Which of 14 crystals that contain phosphorus had a shear modulus of 22.44 GPa, within 1.00 GPa? To find out, we calculated the shear modulus of one candidate at a time, using PET-OMAD-S+D3(BJ) in UPET.

For each candidate, the volume per atom was available from earlier calculations, and we gathered these values into the table below.

```
candidate,structure,volume per atom (Å³)
AsPTe2Se,R3m,22.981
In4GeP2Te,I-42m,27.661
ZnSiAsP,P-4,19.410
Sr2Ca2AsPBr2,I4/mmm,26.502
In3AsP2,Imm2,25.539
Ga4In2AsP5,Cm,21.587
AlGa2BP4,P-42m,17.300
Al5In3As4P4,P1,22.741
Al5In2As6P,Cm,23.195
MgCdPI,P3m1,28.784
Al2B2AsP3,Amm2,15.819
AlP,zinc blende,19.964
In6SbAs4P,Pm,27.818
Ga5In2P7,R3m,20.983
```

Among crystals that contain phosphorus, a larger volume per atom had mostly gone together with a lower shear modulus in earlier results. This pattern helped us decide which candidate to try.

We started with Al5In2As6P. Its shear modulus was 32.71 GPa. The last value was too high, so we looked for a larger volume per atom. With 26.502 Å³, Sr2Ca2AsPBr2 fit, and it gave 28.31 GPa. Too high. We moved to a crystal with a larger volume per atom and chose MgCdPI, at 28.784 Å³. Its result was 9.15 GPa. A straight line through the last two results put the target at a volume per atom of about 27.201 Å³. Of the candidates left, In4GeP2Te came nearest (27.661 Å³), and it gave 21.92 GPa. Since this matched the target of 22.44 GPa closely enough, we had found the crystal we wanted.